For TiWSn4 (Fdd2), the biaxial strain in the (001) plane is sought that gives a mean nearest-neighbour distance of 2.8662 Å to within 0.0020 Å. Each setting is evaluated with PET-MAD-S 1.6 in UPET. Calculations are available only at 0, +1.5, +3 and +4.5 %, so the question can be answered only for these settings.

For the first run, at 0 %, the value obtained is 2.8240 Å. As the result is too low and stretching a crystal usually moves its atoms apart, the search moves to +3 %. That run gives 2.8598 Å. Further along in the same direction, at +4.5 %, the calculation gives 2.8648 Å, as the previous step was too short. The result is close enough to the target value of 2.8662 Å, so the search ends after three runs.